The aim is to find the biaxial strain in the (111) plane at which the mean nearest-neighbour distance of InAs (zinc blende) reaches 2.6413 Å, within 0.0008 Å. This is determined by a series of PBEsol calculations in VASP. Within this study, a crystal can be evaluated at -1.2, 0, +1.2 and +2.4 % only.

A first calculation is made at 0 % and returns 2.6377 Å. So far the value is too low. It is known that stretching a crystal usually moves its atoms apart. The search therefore moves to +2.4 %, and the result is 2.6431 Å. A linear estimate from the last two runs places the target near +1.6 %. The closest setting available is +1.2 %, which yields 2.6411 Å. With this result inside the tolerance, the search is complete after three runs.